The search covers 16 films with (110) faces, of which one with an electron affinity of 3.2 eV, to within 0.1 eV, is required. Each candidate is calculated individually with HSE06@PBE in GPAW. The structures used here are those obtained from a previous relaxation with PBE. The band gap of each candidate is known from earlier calculations and is listed below.

```
candidate       crystal structure                    film  band gap (eV)
MgO(110)                rock salt                   6.0 Å          3.564
CsI(110)                rock salt                  11.1 Å          4.361
Pb2TeS(110)                P4/mmm                   6.3 Å          1.306
ZnSiP2(110)                 I-42d                  17.2 Å          1.624
Cd2TeS(110)                     –   9 Å, S at the surface          1.561
LiI(110)                rock salt                  12.8 Å          4.660
ZrHfO4(110)                I4_1/a                   5.4 Å          4.774
RbAu(110)               CsCl type                  11.9 Å          1.189
Na2BrF(110)                P4/mmm                   8.4 Å          6.045
BaTe(110)               rock salt                  22.6 Å          2.003
GaN(110)              zinc blende                   9.7 Å          2.616
MgTe(110)             zinc blende                   9.2 Å          3.302
Hg3TeSe2(110)                   –  7 Å, Se at the surface          0.985
Ga2SbP(110)                     –   9 Å, P at the surface          0.758
Al2Ga2PN3(110)               Fmm2                   7.2 Å          1.232
LiGaS2(110)                 I-42d                   4.0 Å          4.099
```

Earlier results for films with (110) faces show that those with a larger band gap mostly have a smaller electron affinity, and this guides the choice of candidates. For MgO(110), the first candidate, the calculation yields 2.5 eV. Being too low, this value points to a crystal with a smaller band gap. GaN(110), with 2.616 eV, is calculated next and gives 4.0 eV. A straight line through the preceding two results meets the target at a band gap of approximately 3.122 eV. The candidate closest to this is MgTe(110), with 3.302 eV, and it yields 3.0 eV. The search concluded without a result after three runs. Taken together with the guiding criterion, the computed values indicate a band gap between 2.616 eV and 3.302 eV for the sought crystal, but no untried candidate lies within that range. Of the crystals studied, MgTe(110) came nearest, with 3.0 eV.